The task is to find which of 12 point defects in crystals that contain germanium has a maximum gap near the Fermi level of 2.89 eV, within 0.10 eV. The maximum gap near the Fermi level is calculated for one candidate at a time with r2SCAN in the unnamed code.

The following table gives the distance to the site's neighbours for each candidate, as obtained in earlier calculations.

```
candidate    crystal structure                                                            defect  mean distance to neighbours (Å)
SiGe3O8                     C2                                                          8.33% Bi                           2.1001
Cu2GeO4               I4_1/amd                                         F-doped, cell of 28 atoms                           2.1077
Sc2Ge2Te4Se                 Cm                                        Zn-doped, cell of 36 atoms                           2.9647
CaGe2O5                    P-1                                        Ga-doped, cell of 32 atoms                           1.9691
Si3Ge5Sn2                 Imm2                                        Bi-doped, cell of 30 atoms                           2.7411
GeN2                      Pa-3                                                           3.12% F                           2.0486
In2Ge2O7                  C2/m                                                          16.7% Si                           1.6359
GeTe                       R3m                                        Na-doped, cell of 32 atoms                           3.1186
Si2Ge3Sn                 I-4m2  C-doped, +1% biaxial strain in the (001) plane, cell of 30 atoms                           2.1425
ZnAg2GeTe4                 I-4                                        Ga-doped, cell of 32 atoms                           2.6303
Ag2HgGeTe3S                 Cm                                        Cl-doped, cell of 32 atoms                           2.7169
Al2Ga2GeO8                C2/m                                        Cl-doped, cell of 26 atoms                           2.5011
```

To choose the next candidate, the workflow relies on earlier results for point defects in crystals that contain germanium: in these, a larger distance to the site's neighbours mostly comes with a smaller maximum gap near the Fermi level.

For the first candidate, F-doped Cu2GeO4, the calculation gives 0.74 eV. The target lies above this result, so the search continues with In2Ge2O7 with 16.7% Si, which has a smaller distance to the site's neighbours of 1.6359 Å. It yields 2.91 eV. This crystal therefore meets the target of 2.89 eV, and the search is complete after two runs.